This search looks for the biaxial strain in the (010) plane at which ZrTiN2 (C2) has a density of 6.66 g/cm³, within 0.02 g/cm³. Each run uses PBEsol in the unnamed code. Runs are available only at -4.5, -3, -1.5 and 0 %.

At 0 %, the first run gives 6.53 g/cm³.
The last result was too low. The next setting was chosen on the side indicated by a known effect. That effect is that stretching a crystal usually lowers its density. With -1.5 %, the value is 6.66 g/cm³.
The target of 6.66 g/cm³ is reached within the tolerance. The search ends here after two runs.